The objective is an entropy at 298 K of 13.84 J/(K·mol of atoms) for YB2 (P6/mmm), to within 0.07 J/(K·mol of atoms), by adjusting the pressure. Each run is a PET-OMAD-S calculation in UPET. Only the following settings can be evaluated: 0, 4, 8 and 12 GPa.

The first run, at 4 GPa, gives 14.85 J/(K·mol of atoms). The result lies above the target. To establish the direction, a second run is carried out at 12 GPa, which yields 13.87 J/(K·mol of atoms). The result is close enough to the target, and the search stops after two runs.